### Target minimum direct gap: a search through crystals that contain hafnium

The question is which of 16 crystals that contain hafnium has a minimum direct gap of 3.9 eV, within 0.1 eV. The minimum direct gap is calculated with r2SCAN in the unnamed code, one candidate at a time. The formation energy of each candidate is known from earlier calculations. The values are listed below.

| candidate | structure | formation energy (eV/atom) |
|---|---|---|
| Zr2HfGeO8 | Amm2 | -3.123 |
| HfSnO4 | Pmmn | -2.720 |
| HfO2 | Pbcn | -3.775 |
| ZrHfO4 | P2_1/c | -3.723 |
| Ce3HfO8 | P4/mmm | -3.675 |
| Ca2ZrHfO6 | Fm-3m | -3.438 |
| Sr2HfTiO6 | Fm-3m | -3.533 |
| BaSrHfTiO6 | Pmmm | -3.518 |
| LaHfNO2 | Imma | -3.061 |
| BaSrHfSnO6 | P4/nmm | -3.049 |
| Zr4HfO10 | I4/m | -3.697 |
| Zr2HfSnS2O6 | Fmm2 | -2.708 |
| HfCu2Se3 | C2/m | -0.857 |
| MgSc2HfO6 | P-3m1 | -3.428 |
| ZrHfO4 | I-4m2 | -3.734 |
| HfSiC2 | P6_3mc | -0.190 |

Earlier results cover crystals that contain hafnium. Within this group, the minimum direct gap is mostly smaller when the formation energy is higher. This trend guides the next choice. ZrHfO4 (I-4m2) is calculated first. It gives 4.9 eV. Too high. The next pick is HfSnO4, whose formation energy is higher, at -2.720 eV/atom. It gives 2.6 eV. A linear estimate from the last two results gives a formation energy of about -3.293 eV/atom. The closest remaining candidate is MgSc2HfO6, with -3.428 eV/atom. Its result is 3.9 eV. The tolerance is met. This crystal is the result of the search.